## Matching a target volume per atom within a set of crystals of two elements

Which of 11 crystals of two elements has a volume per atom of 26.72 Å³, within 0.70 Å³? The volume per atom is calculated with revTPSS in VASP for one candidate at a time.

Candidates and their known mean atomic mass:

| candidate | mean atomic mass (u) |
|---|---|
| YTe (rock salt) | 108.3 |
| AgAu (P4/mmm) | 152.4 |
| CuO (P4/mmm) | 39.8 |
| PrZn (CsCl type) | 103.1 |
| MgSe (zinc blende) | 51.6 |
| ZnS (wurtzite) | 48.7 |
| GaN (wurtzite) | 41.9 |
| PbSe (rock salt) | 143.1 |
| GaSb (zinc blende) | 95.7 |
| InAs (wurtzite) | 94.9 |
| CuO (WC type) | 39.8 |

For crystals of two elements, earlier results indicate that mean atomic masses and volumes per atom mostly rise together. Candidates are chosen accordingly.

1. Candidate 1, GaSb: volume per atom 28.62 Å³.
2. Above target. InAs, whose mean atomic mass is lower at 94.9 u, gives 28.53 Å³.
3. A candidate with a lower mean atomic mass should bring the value down. The next one is ZnS, whose mean atomic mass is 48.7 u, and it gives 19.76 Å³.
4. The value is too low. MgSe, with a higher mean atomic mass of 51.6 u, comes next and gives 26.55 Å³.

This crystal matches the target of 26.72 Å³. The search ends after four runs.